The task was to find the pressure at which the density of HfWTeS3 (P3m1) reached 8.022 g/cm³, within 0.020 g/cm³. This was answered with calculations using PBE+D3(BJ) in GPAW 26.7.0. The available settings were 0, 0.5, 1, 1.5 and 2 GPa, and no runs were made at other values.

The first run, at 0 GPa, gave 7.766 g/cm³. The value at that point was too low. Since pressure raises the density, the next run used 0.5 GPa, which gave 7.857 g/cm³. A linear estimate from the last two runs put the target at about 1.41 GPa, so we ran at 1.5 GPa, the closest setting available. It gave 8.021 g/cm³. This met the requirement, and no further runs were made.

The table below lists all runs described above, in the order in which they were made.

```
pressure (GPa)	density (g/cm³)
0	7.766
0.5	7.857
1.5	8.021
```